Which of 8 films that contain niobium has a surface energy of 2.69 J/m², within 0.07 J/m²? The surface energy is calculated for one candidate at a time, with PBEsol in VASP. From earlier calculations, we already have the mean nearest-neighbour distance for each candidate:

```
candidate      crystal structure    film  mean nearest-neighbour distance (Å)
NbVCN(11-20)                P3m1   5.8 Å                                 1.98
TaNb2CN2(001)               Immm   4.7 Å                                 2.13
NbMo2(010)                  Fmmm   6.8 Å                                 2.70
NbRh(110)                 P4/mmm   4.0 Å                                 2.64
HfNb2O6(001)            P4_2/mnm   4.5 Å                                 1.93
Ti2NbWO8(001)               Immm  10.2 Å                                 1.92
NaNbO3(11-20)                R3c   8.2 Å                                 1.95
Ti2NbN3(110)              I4/mmm   4.3 Å                                 2.08
```

The choice is guided by earlier results. In films that contain niobium, a larger mean nearest-neighbour distance mostly comes with a higher surface energy. We start with TaNb2CN2(001). The result is 2.09 J/m². Too low. We move to a larger mean nearest-neighbour distance and pick NbRh(110) (2.64 Å). The result is 2.68 J/m². It meets the tolerance. This crystal is the answer, found after two runs.